# Finding the biaxial strain in the (001) plane at which BaSrTiNbO6 (P4mm) reaches the wanted mean nearest-neighbour distance

My goal was a mean nearest-neighbour distance of 2.121 Å for BaSrTiNbO6 (P4mm), within 0.002 Å, by adjusting the biaxial strain in the (001) plane. I did the calculations in VASP at the PBEsol level. Runs are possible only at -2.4, -1.2, 0, +1.2 and +2.4 %.

At 0 %, the first result was 2.142 Å.

The last result was too high, and since stretching a crystal usually moves its atoms apart, -2.4 % was the sensible next setting. That run gave 2.120 Å. That falls within the tolerance, so I did not need further runs. It took two runs in all.